## Pressure as a means of setting the density of NbN (rock salt)

Calculations with PET-OMat-S in UPET are used to locate the pressure at which the density of NbN (rock salt) reaches 8.24 g/cm³ to within 0.01 g/cm³. Runs are limited to 0, 2.5, 5, 7.5 and 10 GPa, and no intermediate settings are available.

The initial calculation at 0 GPa yields 8.03 g/cm³. So far the value is too low. It is known that pressure raises the density. The search therefore moves to 2.5 GPa, which gives 8.11 g/cm³. A straight line through the last two runs reaches the target at about 6.6 GPa. The nearest available setting is 7.5 GPa, which gives 8.24 g/cm³. This lies within the tolerance, and the search is complete after three runs in total.